The task is to find the pressure at which C (diamond) has a volume per atom of 5.563 Å³, to within 0.006 Å³. The volume per atom is calculated with GFN1-xTB in tblite. The available settings are 0, 3, 6, 9 and 12 GPa, and no other values can be run.

The search begins with a run at 6 GPa, which gives 5.505 Å³.
The value so far is too low. Since pressure lowers the volume per atom, the next setting to try is 0 GPa, which gives 5.566 Å³.
This meets the target of 5.563 Å³ within the tolerance, and the search ends.
Interpolated between the runs, the value would equal 5.563 Å³ at about 0.30 GPa.